# HfTe5 (Cmcm): biaxial strain in the (010) plane required for a given mean nearest-neighbour distance

Calculations with PBE+D3(BJ) in GPAW 26.7.0 are used to find the biaxial strain in the (010) plane at which the mean nearest-neighbour distance of HfTe5 (Cmcm) equals 2.8936 Å to within 0.0005 Å. No settings other than -2, -1, 0, +1 and +2 % can be run.

Starting at -1 %, the result is 2.8857 Å. Status: the value is too low. It is known that stretching a crystal usually moves its atoms apart. Setting 0 % lies on the side this indicates, and its result is 2.8887 Å. A straight line through the last two runs reaches the target at about +1.6 %. The nearest available setting, +2 %, gives 2.8937 Å. That meets the target of 2.8936 Å within the set tolerance, so no further runs are needed.